To find the pressure at which Ni3Sn (P6_3/mmc) has a density of 10.33 g/cm³ (within 0.03 g/cm³), I did a series of PBEsol runs with the unnamed code. The calculations can only be run at -2, -1, 0, 0.3, 1.5, 3, 5, 7.5 and 10 GPa.

The first run, at 0 GPa, gave 9.85 g/cm³. So far the value had come out too low. As pressure raises the density, the sensible next step was 0.3 GPa, and that run gave 9.87 g/cm³.

Drawing a straight line through the last two results gives about 7.20 GPa for the target. The closest setting I could use was 7.5 GPa, and there the result was 10.22 g/cm³. A linear estimate from the last two points puts the target at roughly 9.76 GPa, so the next run was at 10 GPa, the closest available setting, giving 10.33 g/cm³. That falls within the tolerance, so no further runs were needed.